Search over strain along [100] under uniaxial stress for a target mean nearest-neighbour distance in KLaSn2O6 (P4/mmm)

We run MACE 0.3.16 with MACE-MPA-0 at several values of the strain along [100] under uniaxial stress until the mean nearest-neighbour distance of KLaSn2O6 (P4/mmm) lies within 0.001 Å of 2.214 Å. Runs are possible only at -2.4, -1.2, 0, +1.2 and +2.4 %, and the search therefore stays within this set.

The first run, at 0 %, gives 2.208 Å. So far the value is too low. We know that stretching a crystal usually moves its atoms apart. The next run therefore uses +2.4 % and returns 2.213 Å. With this result inside the tolerance around the target of 2.214 Å, the search concludes after two runs.